What biaxial strain in the (0001) plane puts the elastic constant C12 of ZnS (wurtzite) at 70 GPa? Within 1 GPa is good enough. We try settings one by one with PBEsol in Quantum ESPRESSO. We can't pick any setting we like. We can run at -3, -2, -1 and 0 %, and only there.

Start with 0 %. It comes out at 61 GPa. The first run used the extreme setting. Its value came out too low. That leaves one direction. We try -1 % and get 66 GPa.

Draw a straight line through the last two runs. It hits the target at about -1.8 %. The nearest setting we can use is -2 %. There we get 70 GPa. That is inside the tolerance. We end the search after three runs.

The table below lists every run so far, in order.

| strain (%) | C12 (GPa) |
|---|---|
| 0 | 61 |
| -1 | 66 |
| -2 | 70 |